For CaTi2O5 (Pmmn), the pressure is varied until the band gap comes to 2.312 eV within 0.060 eV. Method: r2SCAN, program: VASP. The calculations used structures previously relaxed with PBE. Calculations can be carried out at 0, 5, 10 and 15 GPa and at no other settings.

Starting at 5 GPa, a value of 3.389 eV is found. Result too high. A second setting, 10 GPa, is tested to fix the direction. It gives 2.971 eV. The linear estimate is about 17.9 GPa. Nearest setting: 15 GPa. Result: 2.277 eV. This falls within the tolerance, so no further settings were tried.

The runs are summarised in the following table, in order of execution.

| pressure (GPa) | band gap (eV) |
|---|---|
| 5 | 3.389 |
| 10 | 2.971 |
| 15 | 2.277 |